Tuning the mean nearest-neighbour distance of ScVSi2 (Pmn2_1) through the biaxial strain in the (001) plane

The question was at which biaxial strain in the (001) plane the mean nearest-neighbour distance of ScVSi2 (Pmn2_1) reached 2.509 Å, within 0.002 Å. We answered it with PBE calculations in VASP 6.6.1. Runs were possible only at -2, -1, 0, +1 and +2 %.

The first run was at 0 %. It gave 2.489 Å. So far the result was too low. It is known that stretching a crystal usually moves its atoms apart. That pointed to +2 % as the next setting. The run gave 2.510 Å.

That fell within the tolerance. No further run was needed. By interpolation, exactly 2.509 Å corresponded to about +1.90 %.